**Finding a crystal with a chosen volume per atom among crystals that contain mercury**

The volume per atom should be 24.83 Å³, within 0.40 Å³. Candidates: 11 crystals that contain mercury, calculated in turn with WC in SIESTA. Already available for all candidates is the mean atomic mass:

| candidate | mean atomic mass (u) |
|---|---|
| Cu2HgSiSe4 (I-42m) | 84 |
| Zn3CdHgS5 (R3m) | 67 |
| HgPbTeSe (P3m1) | 154 |
| HgZnTe2 (R3m) | 130 |
| Na2HgCl3 (P-3m1) | 59 |
| Mg3Hg2SeS4 (R3m) | 68 |
| Au2HgSiTe4 (I-42m) | 142 |
| Cu2HgSnSe4 (I-42m) | 95 |
| Ga2HgS4 (I-4) | 67 |
| Mg2HgTe2Se (P3m1) | 97 |
| CdHgTeSe (R3m) | 130 |

For crystals that contain mercury, earlier results link mean atomic mass and volume per atom: where the mean atomic mass is higher, the volume per atom is mostly larger as well. This sets the order of the search.

1. The search starts at CdHgTeSe, which gives a volume per atom of 32.15 Å³.
2. To bring the value down, Cu2HgSiSe4 is chosen for its lower mean atomic mass (84 u). Result: 22.27 Å³.
3. To bring the value up, Mg2HgTe2Se is chosen for its higher mean atomic mass (97 u). Result: 31.90 Å³.
4. From the last two results on a straight line, the target lies at about 87 u in mean atomic mass. The run on Cu2HgSnSe4 (95 u) gives 24.87 Å³.

This crystal meets the target within the tolerance. The search stops here.